Finding the pressure that gives GaB3P2N2 (Amm2) a chosen lattice parameter a

The goal is to find the pressure that gives GaB3P2N2 (Amm2) a lattice parameter a of 3.068 Å, within 0.001 Å. Calculations with PET-OMat-S in UPET are used for this. We were limited to runs at 0, 1.5, 3 and 4.5 GPa.

A first run is made at 0 GPa. It gives 3.084 Å. So far the result is too high. Since pressure usually shortens the lattice parameters, the next setting should be 3 GPa. The run with 3 GPa gives 3.069 Å. The target of 3.068 Å is met within the tolerance. The search took two runs.